Using r2SCAN in VASP 6.6.1, we search for the share of Y replaced by Sc at which the mean nearest-neighbour distance of Y4ZrHfO10 (Amm2) lies within 0.0040 Å of 2.0613 Å. The setting cannot be varied freely here, because results can be obtained at 0, 25, 50, 75 and 100 % and at no other values.

Our first run is made at 25 %, and it gives 2.1006 Å. Because the value is too high and one point fixes no direction, we take a second point at 0 %, where we find 2.1170 Å.

If the last two results are joined by a straight line, the target falls at about 85 %. We calculate at 75 %, the available setting nearest to it, and get 2.0634 Å. This falls within the tolerance, and with it the search ends after three runs in all.